ScGa2InO6 (R3): finding the strain along [1-100] under uniaxial stress that gives the wanted mean nearest-neighbour distance

At which strain along [1-100] under uniaxial stress does the mean nearest-neighbour distance of ScGa2InO6 (R3) reach 1.963 Å, within 0.001 Å? I answered this with PBEsol calculations in VASP 6.6.1. I have -3.6, -2.4, -1.2 and 0 % to choose from when setting up runs, and nothing in between.

Starting at 0 %, I get 1.977 Å.

The result so far is too high. Since stretching a crystal usually moves its atoms apart, I moved to -2.4 %, which gives 1.967 Å.

From a linear estimate over the last two runs, the target should be near -3.4 %. The nearest setting I can use is -3.6 %: 1.962 Å.

The target of 1.963 Å is met within the tolerance, and the search stops.